To find which of 9 films that contain manganese reaches a net spin moment per atom of 0.952 μB to within 0.060 μB, candidates were calculated in turn using r2SCAN+rVV10 as implemented in VASP 6.6.1. The atomic positions and cell shapes had been optimized beforehand with PBEsol. Earlier calculations give the density of states near the Fermi level for each candidate, as shown below.

```
candidate      crystal structure    film  DOS within 0.2 eV of the Fermi level (states/eV per atom)
MnFeCoNi(110)               Pmm2   4.0 Å                                                       0.70
LaMnSi2(001)                Cmcm   4.0 Å                                                       0.44
MnSi(001)                  P2_13   8.9 Å                                                       0.56
MnCdCoSi(110)               P4mm   5.8 Å                                                       0.62
MnFe2Co2(001)               Immm   6.1 Å                                                       0.97
MnFeNi(110)                 I4mm   8.6 Å                                                       0.68
MnAlFe2(110)             Heusler   6.0 Å                                                       0.75
CaMnSi(100)               P4/nmm   9.7 Å                                                       0.62
MnRh(110)              CsCl type  12.7 Å                                                       0.83
```

Earlier results for films that contain manganese show that those with a higher density of states near the Fermi level mostly have a larger net spin moment per atom, and this trend guided the choice.

For MnSi(001), the first crystal calculated, the net spin moment per atom is 1.047 μB. Since the value exceeds the target, the next candidate is LaMnSi2(001), whose density of states near the Fermi level is lower at 0.44 states/eV per atom. Its result is 0.964 μB. This crystal is therefore the one that was sought, and the search ended there.